## Finding the pressure that gives TiTa (P3m1) a chosen lattice parameter c

The question here is at which pressure the lattice parameter c of TiTa (P3m1) reaches 14.3098 Å, to within 0.0100 Å. We answer it with EAM calculations in LAMMPS. Only a fixed set of settings is available for the runs, namely 0, 1.5, 3 and 6 GPa.

Our first calculation is at 0 GPa. The result is 14.3992 Å. The result so far is too high. Since pressure usually shortens the lattice parameters, the next setting should lie on the side that corrects this, so we ran 3 GPa, which gave 14.2837 Å. The target lies between the results at 0 GPa and 3 GPa, so we next try 1.5 GPa, which lies between them. It gives 14.3397 Å. We were not able to reach the target within the tolerance. It lies between the results for 1.5 GPa and 3 GPa, two neighbouring settings, and no setting exists between them. The best we can report is 3 GPa, with 14.2837 Å. A linear estimate places the target of 14.3098 Å at about 2.3 GPa.